For SrS (rock salt), the melting point depends on the pressure. The aim is to find the setting that gives 2631.52 K within a tolerance of 30.00 K, and r2SCAN calculations in VASP are used for this. Melting points come from a machine-learned potential, with a correction to r2SCAN. Calculations can be carried out at the following settings only: 0, 1.5, 3 and 4.5 GPa.

The search is begun at 1.5 GPa, where 2918.91 K is found. This is too high, and from a single run the direction of the next step cannot be known. A second run is therefore made at 0 GPa, giving 2651.69 K. The result agrees with the target within the tolerance, so the search is stopped after two runs.